## Selecting from sheets that contain selenium by minimum direct gap

We seek a crystal among 8 sheets that contain selenium with a minimum direct gap of 0.4 eV, within 0.1 eV. The minimum direct gap is computed for one candidate at a time. The calculations use r2SCAN+D3(BJ) in VASP.

The mean nearest-neighbour distance of every candidate is known from earlier calculations. It is shown below.

| candidate | form | mean nearest-neighbour distance (Å) |
|---|---|---|
| WSeS | 4 layers | 2.4499 |
| Hf4TiSe10 | 2 layers | 2.6276 |
| GaInSe2 | turned 180°, Se over Se | 2.5547 |
| Ga2InSe3 | single layer | 2.4997 |
| HfPt3Se5S3 | 2 layers | 2.4602 |
| AlSe | 5 layers | 2.4481 |
| Sb4Te4SeS | 2 layers | 2.8733 |
| Bi2TeSe2 | parallel, Se over Te | 2.9400 |

Earlier results for sheets that contain selenium show a pattern. Those with a larger mean nearest-neighbour distance mostly have a smaller minimum direct gap. This guides the choice.

The first calculation is for HfPt3Se5S3. It yields 1.0 eV.

This is too high. So a crystal with a larger mean nearest-neighbour distance comes next. That is GaInSe2, with a mean nearest-neighbour distance of 2.5547 Å. It gives 1.7 eV.

This result of GaInSe2 runs against the guide. So the mean nearest-neighbour distance is not the only thing that counts. We go on with the search. Since the value is too high, we turn to Sb4Te4SeS, with a larger mean nearest-neighbour distance of 2.8733 Å. The result is 0.5 eV.

The result meets 0.4 eV. So this crystal is the answer.